**A search over the strain along [110] under uniaxial stress for a target uniaxial stress of SrLi4Se2I2 (P4/mmm)**

The question is this. At which strain along [110] under uniaxial stress does the uniaxial stress of SrLi4Se2I2 (P4/mmm) reach -0.941 GPa, within 0.090 GPa? Calculations with PBEsol in Quantum ESPRESSO will answer it. Only the settings -2, -1, +1 and +2 % can be computed. Values between them are not available.

The search starts at -1 %, which gives -0.448 GPa. So far the result is too high. It is known that more stretching needs more tensile stress. The search therefore moves to -2 %. The value there is -0.920 GPa. That value falls within the tolerance, and the search stops here.